Minimum direct gap among crystals that contain tellurium

Which of 11 crystals that contain tellurium has a minimum direct gap of 0.34 eV, within 0.02 eV? The minimum direct gap is calculated with PBEsol in CP2K 2026.2, one candidate at a time. Structure relaxation was done separately, with rev-vdW-DF2.

The mean atomic mass is known for every candidate. It is given below:

| candidate | structure | mean atomic mass (u) |
|---|---|---|
| WMoTe4 | C2/m | 131.7 |
| W2Te2SeS | P3m1 | 122.3 |
| As2TeO2 | R3m | 61.9 |
| Sb2TeO2 | R3m | 80.6 |
| Mo2Te2SeS | P3m1 | 93.0 |
| WMoTe4 | P-6m2 | 131.7 |
| WMoTeSe3 | P3m1 | 107.4 |
| W2Te3Se | C2/m | 138.2 |
| GeSb2Te2Se2 | R3m | 104.2 |
| W2Mo2Te7Se | P3m1 | 127.6 |
| ScSnBiTe4 | R3m | 126.1 |

Earlier results for crystals that contain tellurium show that a higher mean atomic mass mostly goes with a larger minimum direct gap. This guides the choice among these candidates.

1. The search begins with ScSnBiTe4. The result is 0.63 eV.
2. This is too high. The next candidate should have a lower mean atomic mass. Mo2Te2SeS, at 93.0 u, gives 0.36 eV.

This crystal meets the target. No further candidates are needed.